PBE+D3(BJ) calculations in VASP 6.6.1, done one candidate at a time, are used to find which of 13 crystals of space group Cm that contain chlorine has a density within 0.1 g/cm³ of 2.4 g/cm³.

The table gives the known mean atomic mass of every candidate.

\begin{tabular}{lr}
\hline
candidate & mean atomic mass (u) \\
\hline
NbWN2Cl2 & 63 \\
VInN2Cl2 & 44 \\
BiPN2Cl4 & 51 \\
Hf2Br3Cl3 & 88 \\
MgPbBr2Cl2 & 77 \\
MgCdBr2Cl2 & 61 \\
AsPN2Cl4 & 34 \\
AlCuBr2Cl2 & 54 \\
MgCuBr3Cl & 61 \\
VInP2Cl2 & 50 \\
ReMoP2Cl2 & 69 \\
Mg2Br3Cl & 54 \\
Cd3Br5Cl & 86 \\
\hline
\end{tabular}

Earlier results for crystals of space group Cm that contain chlorine show that those with a higher mean atomic mass mostly have a higher density, and we use this to guide the choice.

1. We start with AlCuBr2Cl2, which gives 3.8 g/cm³.
2. The value is too high. VInN2Cl2, whose mean atomic mass is lower at 44 u, comes next and gives 3.9 g/cm³.
3. The result for VInN2Cl2 moved away from the target, against the rule of thumb, so the mean atomic mass is not the only factor. We continue the search. Because the last result is too high, the next choice is AsPN2Cl4, a crystal with a lower mean atomic mass (34 u). It gives 2.4 g/cm³.

With this result inside the tolerance, the search stops here, after three runs.